A search through crystals of space group P3m1 for a wanted density of states near the Fermi level

This part of the report searches 11 crystals of space group P3m1 for one with a density of states near the Fermi level of 1.220 states/eV per atom, within 0.040 states/eV per atom, and the density of states near the Fermi level of each candidate is calculated in turn with optB88-vdW in VASP. The crystal structures used here had already been relaxed with PBEsol before these calculations were carried out.

The following table gives the mean atomic mass of each candidate, which was known before the search.

| candidate | mean atomic mass (u) |
|---|---|
| NbVN2 | 42.97 |
| Al3NiPt | 66.94 |
| AlGa3Sb2P2 | 67.70 |
| Cu2PtRh | 106.27 |
| CoAg | 83.40 |
| PtRhMo2 | 122.47 |
| Co2PtRh | 103.96 |
| SiGePbC | 79.98 |
| PtRhRu2 | 125.03 |
| NiRu2SiGe2 | 72.36 |
| CoNiRuSi6 | 43.02 |

Previous results for crystals of space group P3m1 reveal a tendency for a higher mean atomic mass to accompany a higher density of states near the Fermi level, and the candidates were chosen with this in mind.

1. Starting with PtRhMo2, the density of states near the Fermi level comes out as 1.094 states/eV per atom.
2. This is too low, so the next candidate should have a higher mean atomic mass: PtRhRu2, with a mean atomic mass of 125.03 u, which gives 1.236 states/eV per atom.

This meets the target of 1.220 states/eV per atom within the tolerance, so the search ends with this crystal after two runs.